Which of 10 crystals that contain platinum has a mean nearest-neighbour distance of 2.78 Å, within 0.01 Å? We calculate the mean nearest-neighbour distance one candidate at a time with PBE in GPAW. The candidates and their known mean atomic masses:

```
candidate	structure	mean atomic mass (u)
AlCoAgPt	P4mm	97.2
CoPtSi4	R-3m	61.1
Co2PdPtGe2	P-6m2	94.1
LiPt2	cubic Laves	132.4
CuPt	Cmmm	129.3
SrZnPt	Ima2	116.0
PtRu3	Cu3Au type	124.6
In4AgPt	P4/mmm	127.0
LuPtBi	half-Heusler	193.0
VPtSi	half-Heusler	91.4
```

To choose candidates, we use a trend from earlier results: among crystals that contain platinum, a higher mean atomic mass mostly comes with a larger mean nearest-neighbour distance. A first calculation for Co2PdPtGe2 yields 2.52 Å. Since the value is too low, we choose LiPt2, with a higher mean atomic mass of 132.4 u, and obtain 2.78 Å. The result satisfies the target 2.78 Å, so the search ends here. It takes two runs.